**Dependence of the strain normal to the plane of TaNbO5 (P2/m) on the biaxial strain in the (001) plane**

Calculations with PET-MAD-S 1.6, performed in UPET, are used to find the biaxial strain in the (001) plane at which TaNbO5 (P2/m) has a strain normal to the plane of −0.114 %, allowing a deviation of 0.040 %. Calculations are available only at the settings -2.4, -1.2, +1.2 and +2.4 %.

Starting at −2.4 %, the calculation produces 0.414 %. At this stage the value was too high. It is known that a crystal that is stretched in a plane usually gets thinner across it. The search therefore turned to +1.2 %, and the result was −0.102 %. Since this value is within the tolerance of the target value, no further runs are needed.